Which of 9 crystals of space group I-4m2 that contain selenium has a minimum optical phonon frequency of 39.2 cm⁻¹, within 1.0 cm⁻¹? The minimum optical phonon frequency is calculated with PET-OMat-S+D3(BJ) in UPET, one candidate at a time. Known values of the mean atomic mass are given for all candidates in the following table.

```
candidate   mean atomic mass (u)
ZrHfSe4                    97.60
MgZn2Te2Se                 81.54
Hg5TeSe4                  144.64
Zn2HgTe2Se                110.92
Cd5TeSe4                  100.55
ZnHg2Se3                  117.25
Zn2CdTe2Se                 96.22
Zn3TeSe2                   80.28
LaAlSe3                    80.56
```

The choice is guided by earlier results for crystals of space group I-4m2 that contain selenium, in which the minimum optical phonon frequency is mostly lower where the mean atomic mass is higher.

The first crystal calculated is Zn2CdTe2Se, with a minimum optical phonon frequency of 41.7 cm⁻¹.

The value exceeds the target. Next, Cd5TeSe4 is chosen for its higher mean atomic mass (100.55 u), and 26.9 cm⁻¹ is obtained.

Too low a value calls for a lower mean atomic mass, and ZrHfSe4, with 97.60 u, is calculated next, yielding 37.2 cm⁻¹.

On the basis of the results obtained and the rule by which the search was guided, the wanted crystal is expected to have a mean atomic mass between 96.22 u and 97.60 u. No untried candidate falls within this range, and the search is therefore closed without a match. The closest result, 37.2 cm⁻¹, was obtained for ZrHfSe4.